A target mean nearest-neighbour distance among crystals of space group Fm-3m that contain tin

This section searches 8 crystals of space group Fm-3m that contain tin for a mean nearest-neighbour distance of 2.9001 Å, with a tolerance of 0.0300 Å. Each candidate is calculated in turn with SCAN using VASP 6.6.1. The table below lists each candidate together with its mean atomic mass, which is known beforehand.

```json
[
  {"candidate": "Cs2SnI6", "mean atomic mass (u)": 127.33},
  {"candidate": "ScTaSn2O6", "mean atomic mass (u)": 55.93},
  {"candidate": "Ni3Sn", "mean atomic mass (u)": 73.70},
  {"candidate": "Ba2ZrSnO6", "mean atomic mass (u)": 58.06},
  {"candidate": "Rb2SnCl6", "mean atomic mass (u)": 55.82},
  {"candidate": "Sr2TiSnO6", "mean atomic mass (u)": 43.78},
  {"candidate": "Sr2ZrSnO6", "mean atomic mass (u)": 48.12},
  {"candidate": "KYSn2O6", "mean atomic mass (u)": 46.14}
]
```

Within crystals of space group Fm-3m that contain tin, earlier results link a higher mean atomic mass to a larger mean nearest-neighbour distance in most cases. The candidates are chosen accordingly.

First, ScTaSn2O6 is calculated, giving a mean nearest-neighbour distance of 2.1606 Å. This result is too low, so the next candidate has a higher mean atomic mass: Cs2SnI6, with 127.33 u. It gives 3.1668 Å. This result is too high, so the next candidate has a lower mean atomic mass: Ni3Sn, with 73.70 u. It gives 2.5310 Å. After three runs, the search is closed without a result. The rule used to guide it, combined with the values found, requires a mean atomic mass between 73.70 u and 127.33 u, and none of the candidates not yet tried lies in that range. Of the crystals computed, Cs2SnI6 came closest, with 3.1668 Å.